### Searching crystals that contain selenium for a given minimum direct gap

One candidate at a time, LAK calculations in VASP give the minimum direct gap of 8 crystals that contain selenium until one reaches 0.7 eV, within 0.1 eV. All crystals were relaxed with PBEsol first. The mean atomic mass is already known for every candidate:

| candidate | mean atomic mass (u) |
|---|---|
| Pb3Se2S (P-3m1) | 135.27 |
| ZrHf3Se8 (Pmm2) | 104.87 |
| SnPb2TeSe2 (Imm2) | 136.44 |
| Zn4TeSe3 (R3m) | 78.25 |
| BaSeS3 (P2_1/m) | 62.50 |
| InSe (Pnnm) | 96.90 |
| Na2Ga2Te3Se (Fmm2) | 80.90 |
| ZnCdSe2 (P-4m2) | 83.93 |

The choice rests on earlier results for crystals that contain selenium. There, the minimum direct gap is mostly smaller where the mean atomic mass is higher.

A first run on BaSeS3 returns a minimum direct gap of 1.5 eV.

The last result is above the target, so the search moves to a higher mean atomic mass. ZrHf3Se8, with 104.87 u, gives 0.7 eV.

The search ends here, after two runs. This crystal is the one sought.